The aim is to identify, among 13 crystals that contain bismuth, a crystal whose maximum zone-centre phonon frequency without LO shift is 419.63 cm⁻¹ to within 20.00 cm⁻¹. Candidates are calculated one after another with PBEsol using GPAW. Earlier calculations give the following values of volume per atom for the candidates.

```
candidate          structure  volume per atom (Å³)
Al2In2Bi3P              Pmm2                  31.2
Ba2BiAsO6              Fm-3m                  14.4
Cs2InBiF6              Fm-3m                  22.4
NaHg2Bi              Heusler                  25.4
Bi2SeO2               I4/mmm                  18.2
Ca4BiAs                 I4mm                  29.4
GeBiTe2                 P2/m                  29.3
TaNbBi2                 Imm2                  22.3
RbBiO3      cubic perovskite                  15.3
K3Bi                   Fm-3m                  38.9
RbBiTe2                 R-3m                  37.7
Sr3BiN                 Pm-3m                  27.8
GaCu2Bi                P-6m2                  18.0
```

The choice of candidate is guided by earlier results for crystals that contain bismuth: where the volume per atom is larger, the maximum zone-centre phonon frequency without LO shift is mostly lower.

The search starts with TaNbBi2, which gives 214.93 cm⁻¹. Too low, so the search moves to a smaller volume per atom. Ba2BiAsO6, with 14.4 Å³, gives 669.25 cm⁻¹. A linear estimate from the last two results places the target near a volume per atom of 18.7 Å³. The closest remaining candidate is Bi2SeO2, at 18.2 Å³, which yields 430.70 cm⁻¹. With this result the target of 419.63 cm⁻¹ is met within the tolerance, and this crystal is therefore the answer.